### Finding the pressure that gives Al4Te2SeS (P3m1) a chosen minimum optical phonon frequency

This search uses MACE-MPA-0+D3(BJ) in MACE to find the pressure at which Al4Te2SeS (P3m1) reaches a minimum optical phonon frequency of 36.2 cm⁻¹ within 0.5 cm⁻¹. Only a fixed set of settings is available for the runs, namely 0, 2, 4 and 8 GPa.

Our first calculation is at 0 GPa. The result is 28.9 cm⁻¹.

With the starting setting at one extreme and its result too low, the remaining options all lay in one direction. Following that direction, 4 GPa was run next and gave 35.9 cm⁻¹. The value is within the tolerance, which completes the search after two runs.